### Adjusting the share of Cd replaced by Zn to obtain a chosen formation energy for NaLaCd4P4 (P2/m)

To find out at which share of Cd replaced by Zn the formation energy of NaLaCd4P4 (P2/m) equals −0.672 eV/atom to within 0.009 eV/atom, a series of PET-MAD-S 1.6 calculations was run in UPET. Only the settings 0, 25, 50, 75 and 100 % were available for the runs.

Starting at 50 %, the calculation returns −0.656 eV/atom. As the value so far is too high and one run gives no direction, a second calculation at 0 % was carried out, with the result −0.636 eV/atom. The last two runs give a straight line that meets the target at roughly 90 %, and the run at the closest available setting, 100 %, gives −0.750 eV/atom. Since the results at 50 % and 100 % lie on either side of the target, the next step is 75 %, which lies between them and gives −0.699 eV/atom. Neither 50 % nor 75 % meets the tolerance, although the target of −0.672 eV/atom lies between their results and the two settings are neighbours. The closest result is −0.656 eV/atom, from 50 %. Drawing a straight line between both results gives about 59 % for the target.